I sought the biaxial strain in the (100) plane at which the mean nearest-neighbour distance of Ni2Ge (Pnma) comes to 2.3500 Å with a tolerance of 0.0020 Å, running PET-OMat-S calculations in UPET at several settings. Calculations are available only at the following settings: -3, -2, -1 and 0 %.

The run at 0 %, with which I began, gives 2.3848 Å. The value so far is too high. Since stretching a crystal usually moves its atoms apart, I move to -2 %, which gives 2.3641 Å. The straight line through the previous two results meets the target near -3.4 %. I chose -3 % as the closest setting and obtained 2.3491 Å. This lies within the tolerance of the target, so I end the search here, after three runs.